Setting the maximum zone-centre phonon frequency without LO shift of GaInSb2 (P3m1) by adjusting the biaxial strain in the (0001) plane

The aim is to find the biaxial strain in the (0001) plane giving GaInSb2 (P3m1) a maximum zone-centre phonon frequency without LO shift of 205.94 cm⁻¹, accurate to 0.20 cm⁻¹. Each run is a PBEsol calculation in GPAW 26.7.0. We can run calculations at -2, -1, 0, +1 and +2 % and at no other settings.

At −2 %, the first value obtained is 213.45 cm⁻¹.

The first setting tried sits at the edge of the range, and the result was too high. Only settings on one side are left to try. 0 % comes next and yields 206.59 cm⁻¹.

The result moved towards the target without reaching it, so +2 %, further along, is next. It yields 198.87 cm⁻¹.

With the target bracketed by the runs at 0 % and +2 %, a run at +1 % in between follows. It gives 206.07 cm⁻¹.

That is close enough to the target of 205.94 cm⁻¹, and the search stops after four runs.